**Screening of crystals that contain tellurium for a target effective hole mass**

Sought: which of 9 crystals that contain tellurium has an effective hole mass of 0.418 mₑ, within 0.007 mₑ. The effective hole mass is calculated with revPBE in GPAW 26.7.0, one candidate at a time. A separate PBEsol relaxation preceded these calculations. Earlier calculations give the following values of minimum direct gap for the candidates.

| candidate | minimum direct gap (eV) |
|---|---|
| Zn3Cd3Te5Se (Cm) | 0.5 |
| AlInCu2Te4 (I-4) | 0.7 |
| Mg2Cd4Te5Se (Pmm2) | 1.3 |
| Mg3Cd3Te5Se (Cm) | 1.3 |
| Zn2Cd4Te5Se (Pmm2) | 0.9 |
| Zn2HgTe3 (I-4m2) | 0.6 |
| Mg3Te2Se (P-3m1) | 1.6 |
| Mg2HgTe3 (I-4m2) | 1.2 |
| Y2TeO2 (I4/mmm) | 2.4 |

Among crystals that contain tellurium, a larger minimum direct gap has mostly gone with a larger effective hole mass in earlier results. The choice is guided by this. The first candidate is Zn2Cd4Te5Se, with an effective hole mass of 0.185 mₑ. The value lies below the target. A larger minimum direct gap is therefore sought, and Y2TeO2, at 2.4 eV, gives 0.417 mₑ. This crystal is the one sought, and the search ends.